## A mean nearest-neighbour distance target and a screen of crystals of four elements

The question is which of 11 crystals of four elements has a mean nearest-neighbour distance of 2.2063 Å, within 0.0200 Å. The mean nearest-neighbour distance is calculated with r2SCAN in VASP, one candidate at a time. The table lists the known mean atomic mass for each candidate.

| candidate | mean atomic mass (u) |
|---|---|
| Mn4Hg2SeS5 (P3m1) | 71.68 |
| MgZn3CdO5 (R3m) | 41.28 |
| Co2Pd2IrSi5 (P4mm) | 66.34 |
| TiVMoN3 (Imm2) | 39.46 |
| Ba3SrSn2O8 (Cm) | 61.79 |
| HfNb5C3N3 (Cm) | 60.09 |
| Zn4TeSeS2 (Cm) | 66.53 |
| CsLaBi2O7 (P4/mmm) | 72.89 |
| TaAl2PO8 (P2) | 32.82 |
| Ti2NbSiC4 (P3m1) | 33.10 |
| LaLu2YO6 (Pm) | 67.38 |

Among crystals of four elements, a higher mean atomic mass mostly goes with a larger mean nearest-neighbour distance, at least in earlier results. That is a useful guide here.

1. I began with Ti2NbSiC4 and got a mean nearest-neighbour distance of 1.9904 Å.
2. The value falls short, so the choice falls on TiVMoN3, which has a higher mean atomic mass of 39.46 u. It gives 2.0664 Å.
3. To bring the value up, HfNb5C3N3 is next, as its mean atomic mass is higher (60.09 u). The result is 2.1858 Å.
4. The last two results, joined by a straight line, reach the target at a mean atomic mass of about 63.63 u. So next is Ba3SrSn2O8, with 61.79 u, giving 2.2161 Å.

With that, the search is over, since this crystal meets the target within tolerance.